Finding the pressure at which BAs (zinc blende) reaches a target minimum direct gap

Finding the pressure at which the minimum direct gap of BAs (zinc blende) is 3.29 eV, within 0.01 eV, took several PBEsol calculations in Elk 10.4.9, which I describe below. The settings open to us are 0, 3, 6 and 12 GPa, and no other values can be run.

The first run, at 12 GPa, gave 3.34 eV.

Because the run at the end of the range already gave too high a value, the remaining candidates all lay on one side of it. Of those, 6 GPa was next, and it gave 3.29 eV.

Since this lies within the tolerance, the search was complete after two runs.